At what share of Si replaced by Ge does the mean nearest-neighbour distance of ZrSi2 (Cmcm) reach 2.681 Å, to within 0.004 Å? In this example we answer that question with PET-MAD-S 1.6 calculations in UPET. We are limited to a fixed set of settings here, namely 0, 12.5, 62.5, 87.5 and 100 %, so no other values can be chosen.

A first run at 62.5 % returns 2.634 Å. Since the result is too low and one point tells us nothing about the direction, we add a run at 0 %. This gives 2.570 Å.

That was the wrong direction, so the next run is at 87.5 %, on the opposite side. The result is 2.668 Å. A straight line through the last two runs reaches the target at about 99 %. The nearest setting available is 100 %, which gives 2.679 Å. The result is close enough to the target value of 2.681 Å, so no further runs are needed.